Selecting from crystals of the NiAs type that contain sulfur by lattice parameter c

The task is to find, among 10 crystals of the NiAs type that contain sulfur, one whose lattice parameter c equals 7.82 Å within 0.07 Å. Calculations with SevenNet-0 in SevenNet 0.13.0 are done one candidate at a time.

The mean atomic mass requires no new calculation. The table shows it for every candidate.

| candidate | mean atomic mass (u) |
|---|---|
| TaS | 107 |
| CdS | 72 |
| NbS | 62 |
| NiS | 45 |
| VS | 42 |
| ZrS | 62 |
| TiS | 40 |
| HfS | 105 |
| SbS | 77 |
| CoS | 45 |

The choice is guided by a trend. For crystals of the NiAs type that contain sulfur, those with a higher mean atomic mass mostly show a larger lattice parameter c.

A first calculation, for ZrS, gives a lattice parameter c of 7.05 Å. The result lies below the target. We therefore turn to a crystal with a higher mean atomic mass: SbS, at 77 u. Its value is 7.78 Å. This is the crystal we were looking for.